Target: a mean nearest-neighbour distance of 2.415 Å, within 0.020 Å, among 11 crystals that contain platinum. Each candidate is calculated in turn with PBE in Quantum ESPRESSO.

For guidance, the table gives the already known mean atomic mass of every candidate.

```
candidate,mean atomic mass (u)
AlNiCuPt (F-43m),86
Ni3PtSi2Ge2 (Pm),72
TiNiPt2Si4 (Pm),76
CoPt (R-3m),127
Co21Pt2B6 (Fm-3m),58
BaSrPt2Sb6 (Amm2),135
HfPtSn (half-Heusler),164
MnPtP (P-62m),94
PtBi2 (CdI2 type),204
Ni3PtSi4 (Pm),60
AlCuPt2 (P3m1),120
```

As earlier results for crystals that contain platinum show, a higher mean atomic mass usually means a larger mean nearest-neighbour distance. Candidates are chosen with this in mind.

Run 1: AlCuPt2, with 2.584 Å.

Next, AlNiCuPt, picked for its lower mean atomic mass of 86 u because the last value was too high. It returns 2.575 Å.

The value is above target. A lower mean atomic mass should help, so Co21Pt2B6 (mean atomic mass 58 u) was run next and gives 2.119 Å.

On a linear estimate, the target corresponds to a mean atomic mass of about 76 u. Running TiNiPt2Si4, the closest remaining candidate at 76 u, gives 2.428 Å.

This is the crystal the search was looking for, so it ends here.